Here we search for the biaxial strain in the (001) plane that gives TaNbN (Cm) an in-plane stress of −3.3 GPa, with a tolerance of 0.8 GPa, by running PBEsol calculations in VASP. Runs are available at -1.6, -0.8, +0.8 and +1.6 % and at no other settings.

We start at +1.6 % and get 7.0 GPa. A value that is too high can be corrected with some basic physics: more stretching needs more tensile stress. So we move to +0.8 %. This gives 3.4 GPa. Drawing a straight line through the last two results, we expect the target near −0.69 %. We run at −0.8 %, the closest setting we can use, and get −3.8 GPa. We are now close enough to the target of −3.3 GPa, and the search is complete after three runs.